Calculations with r2SCAN, performed in VASP, are used to determine the strain along [100] under uniaxial stress at which TiAl2RuW (I4mm) attains a volume per atom of 14.774 Å³, within 0.005 Å³. The setting can take only the values -1, 0, +1 and +2 %, and no others are available for calculation.

The initial run is made at +2 % and gives 14.824 Å³. At this stage the result was too high. It is known that stretching a crystal usually gives it more volume. Accordingly, the search moved to +1 %, where the calculated value was 14.788 Å³. Since the last step moved toward the target without reaching it, the setting is taken further, to −1 %, giving 14.742 Å³. Drawing a straight line through the two latest results gives about +0.4 % for the target. The run is made at 0 %, the nearest available setting, and yields 14.764 Å³. No available setting met the tolerance. The target of 14.774 Å³ lies between the results for the neighbouring settings 0 % and +1 %, but neither falls within the tolerance. The closer of the two is 0 %, with 14.764 Å³. Linear interpolation between the two results places the target at about +0.4 %.